Among 10 iodine-doped crystals, I looked for one with a substitution energy of 0.26 eV (within 0.04 eV), calculating the candidates one after another with SevenNet-0 in SevenNet.

The table below lists the distance to the site's neighbours for each candidate, taken from earlier calculations.

| candidate | crystal structure | defect | mean distance to neighbours (Å) |
|---|---|---|---|
| Al4Te2SeS | – | I-doped, sheet, cell of 32 atoms | 2.94 |
| Pb2SeS | R-3m | I-doped, cell of 28 atoms | 3.34 |
| MgZn5Te6 | Cm | I-doped, cell of 24 atoms | 2.91 |
| Zn5Se2S3 | R3m | I-doped, cell of 30 atoms | 2.75 |
| SnPb4Se5 | R-3m | I-doped, cell of 40 atoms | 3.32 |
| MgCdTe2 | P-4m2 | I-doped, cell of 32 atoms | 3.04 |
| MgZn4Se4S | R3m | I-doped, cell of 30 atoms | 2.81 |
| NbPbS2 | P6_3/mmc | I-doped, cell of 32 atoms | 2.76 |
| GeS | – | I-doped, sheet, cell of 32 atoms | 2.99 |
| Bi3SbTe3Se3 | – | I-doped, sheet, cell of 20 atoms | 3.23 |

Among iodine-doped crystals, earlier results indicate that a larger distance to the site's neighbours usually goes with a lower substitution energy. That trend is used to guide the search.

For the first candidate, I-doped MgZn5Te6, the calculated substitution energy is -0.22 eV.

Being too low, this calls for a candidate with a distance to the site's neighbours that is smaller. I-doped Zn5Se2S3, at 2.75 Å, gives 0.84 eV.

A linear estimate from the last two results points to a distance to the site's neighbours of roughly 2.84 Å. The nearest remaining crystal is I-doped MgZn4Se4S (2.81 Å), and its result is 0.63 eV.

Unfortunately this one ends without a hit. Every result so far, read together with the rule that steered the search, points to a distance to the site's neighbours between 2.81 Å and 2.91 Å, and none of the candidates we haven't tried yet lies in that range. For the record, I-doped MgZn4Se4S came closest to 0.26 eV with 0.63 eV.